Among 12 crystals that contain manganese, the aim is a maximum atomic spin moment of 1.573 μB within 0.100 μB. Candidates are calculated one after another with PBE in VASP 6.6.1.

From earlier calculations, the volume per atom of every candidate is already known, as listed below.

```
candidate    structure  volume per atom (Å³)
Mn8PdSi2Sb4      I-42m                 15.39
Nb2MnRu5C2      P4/mbm                 12.84
BaMnSb2         I4/mmm                 30.72
Mn2CdTe3         P-6m2                 25.51
Mn2Zn2Te3Se       P3m1                 23.15
Mn2GaAg4Si        R-3m                 16.43
MnH4Cl2O2         C2/m                 13.98
MnIn4Ni8Re3      Pm-3m                 14.13
TiMn2Co4Sb      P4/nmm                 13.03
Mn3CoN             R3m                 10.89
Ti4V3Mn5          Amm2                 13.45
Mn2GaPb2          P4/m                 21.57
```

Since earlier results for crystals that contain manganese show a larger maximum atomic spin moment mostly where the volume per atom is larger, the candidates are chosen with this in mind.

First comes MnH4Cl2O2, whose maximum atomic spin moment comes out as 4.492 μB. For Mn3CoN, chosen for its smaller volume per atom of 10.89 Å³ after a result that was too high, the calculation gives 1.630 μB. The target of 1.573 μB is met within the tolerance by this crystal, and no further candidates are needed.